# Screening crystals of space group P3m1 by mean nearest-neighbour distance

The question was which of 12 crystals of space group P3m1 has a mean nearest-neighbour distance of 2.228 Å, within 0.020 Å. The mean nearest-neighbour distance had to be calculated with SevenNet-l3i5 in SevenNet 0.13.0 for one candidate at a time. Below is the mean atomic mass of every candidate, which did not need to be calculated:

```json
[
  {"candidate": "Ga2InAs2P", "mean atomic mass (u)": 72.51},
  {"candidate": "Ga3AsP2", "mean atomic mass (u)": 57.67},
  {"candidate": "BaTiTe3", "mean atomic mass (u)": 113.60},
  {"candidate": "TiSiSnC", "mean atomic mass (u)": 51.67},
  {"candidate": "GdYO3", "mean atomic mass (u)": 58.83},
  {"candidate": "SiSn5", "mean atomic mass (u)": 103.61},
  {"candidate": "MgZnCd2Te4", "mean atomic mass (u)": 103.11},
  {"candidate": "Ni3PtSiSn", "mean atomic mass (u)": 86.33},
  {"candidate": "ZrTi2Mo3N6", "mean atomic mass (u)": 46.57},
  {"candidate": "In3Sb2As", "mean atomic mass (u)": 110.48},
  {"candidate": "TaW2MoCN3", "mean atomic mass (u)": 87.33},
  {"candidate": "NiCuSe2", "mean atomic mass (u)": 70.05}
]
```

In earlier results for crystals of space group P3m1, the mean atomic masses and mean nearest-neighbour distances mostly rise together, a higher mean atomic mass going with a larger mean nearest-neighbour distance. I used this when choosing among the candidates.

The first candidate was SiSn5, for which the mean nearest-neighbour distance came out as 2.744 Å. As the value was too high, I moved to GdYO3, whose mean atomic mass of 58.83 u is lower. It gave 2.309 Å. Joining the last two results by a straight line suggests a mean atomic mass of about 50.49 u. I took TiSiSnC (51.67 u), the nearest of those left, and obtained 2.235 Å. This is the crystal I was looking for, so the search ends here.